A step-by-step search among crystals that contain manganese for a target degree of spin polarisation near the Fermi level

Here is our question. Which of 12 crystals that contain manganese has a degree of spin polarisation near the Fermi level of 39 %, within 4 %? We calculate the degree of spin polarisation near the Fermi level for one candidate at a time, using vdW-DF2 in SIESTA 5.4.2. All structures had been relaxed in advance. That relaxation used PBEsol, a different method. The mean atomic mass does not need to be calculated. The table below gives it for every candidate.

```
candidate           mean atomic mass (u)
Mn3Ga (Pm-3n)                         59
MnPt7 (Cmmm)                         178
MnSb (NiAs type)                      88
MnCo2Si (Heusler)                     50
MnFe2Co5Pt2 (P4mm)                    85
Ti2MnFeO6 (R3)                        30
MnCoNiPt (Pmmm)                       92
Mn3SnC (Pm-3m)                        59
MnNiPdPt (Pmmm)                      104
Ti2MnCrO6 (R3)                        30
MnFe3NiPt (Pm)                        79
MnAuSb (P4/nmm)                      125
```

For crystals that contain manganese, a higher mean atomic mass mostly goes with a lower degree of spin polarisation near the Fermi level. Earlier results show this. It helps us pick the next candidate.

1. Let us begin with MnSb. Its degree of spin polarisation near the Fermi level is 27 %.
2. The value lies below the target. The next candidate should have a lower mean atomic mass. MnFe3NiPt has 79 u, and it gives 13 %.
3. This step did not help. The result for MnFe3NiPt went the wrong way. The mean atomic mass is only a rough guide. So we keep searching. Since the result is too low, we pick a crystal with a lower mean atomic mass, namely MnCo2Si (50 u), and get 100 %.
4. This result is too high. So we pick a crystal with a higher mean atomic mass. We choose Mn3Ga, whose mean atomic mass is 59 u. It gives 38 %.

That is a match. The crystal meets the target of 39 %, and the search ends after four runs.